The strain along [111] under uniaxial stress at which InFeCo2 (Heusler) reaches the wanted Fermi velocity

For InFeCo2 (Heusler), we want a Fermi velocity of 5.47 ×10⁵ m/s (within 0.01 ×10⁵ m/s) and ask which strain along [111] under uniaxial stress gives it. Calculations with PBE in SIESTA were used to find out. The structures we used were relaxed beforehand with a different method, PBEsol. The runs were limited to -2, -1, 0, +1 and +2 %, so no other settings were available to us.

The first run, at +2 %, gives 5.38 ×10⁵ m/s.

The value from the first run, at the extreme setting, was too low. With only one direction left to go, we moved on to +1 %. This run gave 5.47 ×10⁵ m/s.

That lies within the tolerance of the target, so no more runs are needed.